**Screening crystals that contain zinc by their formation energy**

The target is a formation energy of -0.7060 eV/atom, with a tolerance of 0.0400 eV/atom. There are 10 crystals that contain zinc to choose from. We calculate them one at a time, with PBEsol in GPAW.

Here is a table of the mean nearest-neighbour distance for all candidates. The values come from earlier calculations.

| candidate | mean nearest-neighbour distance (Å) |
|---|---|
| Zr6ZnCo (Pm-3) | 2.714 |
| Zn2Cd2SeS3 (Fmm2) | 2.394 |
| LiZn2Ag (Heusler) | 2.658 |
| ZnIn2Se4 (P-42m) | 2.501 |
| MgZnSi2N4 (Pc) | 1.825 |
| Ca3ZnF8 (Cmmm) | 2.125 |
| ZnCu2GeSe4 (I-4) | 2.392 |
| MgZnSe2 (Fd-3m) | 2.663 |
| ZnAl2S4 (spinel) | 2.343 |
| MnZnTe2 (R3m) | 2.645 |

For crystals that contain zinc, a larger mean nearest-neighbour distance mostly goes with a higher formation energy. Earlier results show this. It helps us pick the next candidate.

Our first choice is ZnAl2S4. For it we obtain -1.0822 eV/atom.

This result is too low. So we pick a crystal with a larger mean nearest-neighbour distance. We choose Zn2Cd2SeS3, whose mean nearest-neighbour distance is 2.394 Å. It gives -0.6874 eV/atom.

This is the crystal we were looking for. The search stops here.